For a set of 10 crystals of four elements, a candidate with a minimum direct gap of 2.5 eV, within 0.1 eV, was sought. The calculations were performed with GPAW and WC, one candidate at a time. All calculations were performed on geometries previously relaxed with PBE. The mean atomic mass of each candidate, which is already known, is listed in the following table.

```
candidate           mean atomic mass (u)
CsKSnCl6 (F-43m)                    55.9
BaTiSi3O9 (P-6c2)                   29.5
LuAlSi2O7 (C2/m)                    33.6
NaLiTa2O6 (Amm2)                    48.8
Al2GaSbAs2 (Cm)                     65.9
Ba2TiSnO6 (Pmm2)                    53.7
Li2NbAsO6 (R-3)                     27.8
ZnHgPb6Se8 (P2/m)                  133.8
Sr2HfTiO6 (P4/mmm)                  49.8
BaSrZr2O6 (Pmm2)                    50.3
```

Candidates were selected with the help of earlier results for crystals of four elements, which show that a higher mean atomic mass mostly coincides with a smaller minimum direct gap. The first candidate was Li2NbAsO6, for which a minimum direct gap of 2.8 eV was obtained. The result lay above the target. Accordingly, a candidate with a higher mean atomic mass was selected, namely LuAlSi2O7 (33.6 u), which gave 4.8 eV. The value for LuAlSi2O7 runs against the assumed trend and lies further from the target, which shows that more than the mean atomic mass is involved. Further candidates were considered. A crystal with a higher mean atomic mass was required, since the result was too high. For Al2GaSbAs2, with 65.9 u, the calculation yielded 0.6 eV. Fitting a straight line to the last two results pointed to a mean atomic mass of about 51.3 u. Next was BaSrZr2O6, with 50.3 u, the nearest available. Result: 3.4 eV. A straight line through the last two results put the target at a mean atomic mass of about 55.3 u. Of the candidates left, CsKSnCl6 came nearest, at 55.9 u, and gave 2.5 eV. This crystal is therefore the one that was sought, and the search was ended.